We look for the strain along [001] under uniaxial stress that brings the minimum direct gap of RbNbO3 (Amm2) to 3.277 eV (tolerance 0.020 eV), calculating with PBEsol in GPAW. The choice is limited to -2.4, -1.2, 0, +1.2 and +2.4 %. Settings in between can't be run.

The first run, at 0 %, gives 3.138 eV.

That falls short of the target. A second run at -1.2 % should show the direction, and it gives 3.025 eV.

A linear estimate from the last two points puts the target near +1.5 %. We run the closest available setting, +1.2 %, and get 3.270 eV.

This meets the target, and we stop.